Which pressure gives MgZnCdO3 (Cm) a band gap of 0.80 eV within 0.01 eV? Runs with LDA in CP2K 2026.2 answer this. Before these calculations, all structures were relaxed with PBEsol. Calculations can be run at 0, 4, 8 and 12 GPa and at no other settings.

First run at 0 GPa gives 0.72 eV. With the value from the extreme setting too low, the search moves inward to 4 GPa, which gives 0.76 eV.

The last two runs, joined by a straight line, put the target near 8.0 GPa. At 8 GPa, the closest setting available: 0.80 eV. The search is complete after three runs, as this result lies within tolerance.